The goal is to find the biaxial strain in the (001) plane that brings the elastic constant C33 of PbTiO3 (P4mm) to 72.91 GPa, with a tolerance of 2.00 GPa. Each run is a PBEsol calculation in Quantum ESPRESSO 7.5. Keep in mind that runs exist for 0, +0.8, +1.6 and +2.4 % only.

We start at 0 % and get 43.46 GPa.

With +1.6 %, the next run gives 74.02 GPa. This is the only direction left, because the first run used the last setting at one end of the range and its value was too low. This lies within the tolerance of the target, so no further runs are needed.